This report covers a search for the pressure that gives VB2 (P6/mmm) an elastic constant C11 of 761.4 GPa within 6.0 GPa, based on PBEsol calculations in VASP 6.6.1. Only 0, 5, 10 and 15 GPa are available as settings for the runs.

The initial calculation is made at 0 GPa and returns 710.8 GPa. With 5 GPa, the next run gives 743.8 GPa. This follows from the first run, which used the outermost setting and returned a value that was too low, so only one side of the range was left to search.

A straight line through the last two runs reaches the target at about 7.7 GPa. The nearest available setting, 10 GPa, gives 776.0 GPa. No available setting meets the target. Settings 5 GPa and 10 GPa are adjacent and bracket 761.4 GPa, yet both miss it by more than the tolerance. Closest result: 10 GPa, with 776.0 GPa. A straight line between the two results crosses the target near 7.7 GPa.